At which strain along [110] under uniaxial stress does the band gap of SiC (zinc blende) come to 1.222 eV, within 0.010 eV? I settle this with LDA calculations in VASP. I can run the calculations only at the following settings: 0, +0.8, +1.6 and +2.4 %.

I begin with a run at +2.4 % and obtain 1.059 eV. +1.6 % is my second choice: the first run sat at one end of the available settings and returned a value that was too low, so the remaining options all lie on one side. The run with +1.6 % gives 1.141 eV.

From a straight line through the last two results, I expect the target near +0.81 %. At +0.8 %, the nearest setting I can use, the result is 1.220 eV. That meets the target of 1.222 eV within the tolerance, and the search ends after three runs.

The following table records each of the runs above, in the order in which they were made.

| strain (%) | band gap (eV) |
|---|---|
| 2.4 | 1.059 |
| 1.6 | 1.141 |
| 0.8 | 1.220 |